One at a time, 12 crystals of space group P6/mmm are calculated with PET-OMat-S in UPET until one has a Young's modulus of 79.24 GPa, within 9.00 GPa.

The mean nearest-neighbour distance of every candidate is already known from earlier calculations. The values are these.

\begin{tabular}{lr}
\hline
candidate & mean nearest-neighbour distance (Å) \\
\hline
ScCo3P2 & 2.3540 \\
ZrCo3P2 & 2.3613 \\
TaFe6Si6 & 2.3953 \\
YPt4B & 2.4484 \\
Hf4Tl3 & 2.9137 \\
YRu3Pb2 & 2.8329 \\
LuCo3P2 & 2.3732 \\
Ce2Pt3Ru3B4 & 2.2922 \\
NbB2 & 2.0179 \\
ZrCo6Si6 & 2.3722 \\
ThAg2 & 2.9806 \\
SrTiGa4 & 2.6895 \\
\hline
\end{tabular}

For crystals of space group P6/mmm, earlier results link a larger mean nearest-neighbour distance with a lower Young's modulus in most cases. That trend steers the choice of candidate.

For TaFe6Si6, the first candidate, the Young's modulus is 229.88 GPa. Above the target, so the search moves to a larger mean nearest-neighbour distance. YRu3Pb2, with 2.8329 Å, gives 118.20 GPa. Too high. The next candidate should have a larger mean nearest-neighbour distance, so Hf4Tl3 (2.9137 Å) is tried. It gives 146.76 GPa. Hf4Tl3 does not follow the guide: its result is further off. Mean nearest-neighbour distance alone does not decide the matter, and the search continues. Since the value is too high, ThAg2 is chosen for its larger mean nearest-neighbour distance of 2.9806 Å. Its result is 79.90 GPa. This is the crystal that was looked for, so the search ends here.